**A search by maximum zone-centre phonon frequency without LO shift among crystals of space group P-6m2**

This search goes through 9 crystals of space group P-6m2 to find a maximum zone-centre phonon frequency without LO shift of 456.39 cm⁻¹, within 10.00 cm⁻¹. We calculate the maximum zone-centre phonon frequency without LO shift with SevenNet-0 in SevenNet 0.13.0 for one crystal at a time.

Earlier calculations give the bulk modulus of each candidate, as the following table lists.

| candidate | bulk modulus (GPa) |
|---|---|
| Na6BiAs | 17.12 |
| Zr4AlPb | 91.55 |
| Na6BiSb | 16.92 |
| VMnZnAl9 | 90.89 |
| NbMoN2 | 306.05 |
| ZrCo6Si3Ge3 | 203.60 |
| YCo4Ni | 147.62 |
| Na6BiP | 18.40 |
| VCr2N3 | 358.22 |

To choose among the candidates, the search uses what earlier results show for crystals of space group P-6m2, namely that a higher bulk modulus mostly comes with a higher maximum zone-centre phonon frequency without LO shift.

For Na6BiP, the first candidate, the calculated maximum zone-centre phonon frequency without LO shift is 188.67 cm⁻¹.

Since the value is too low, we choose ZrCo6Si3Ge3, with a higher bulk modulus of 203.60 GPa. The calculation gives 461.80 cm⁻¹.

With this result, the search has found the crystal it needs.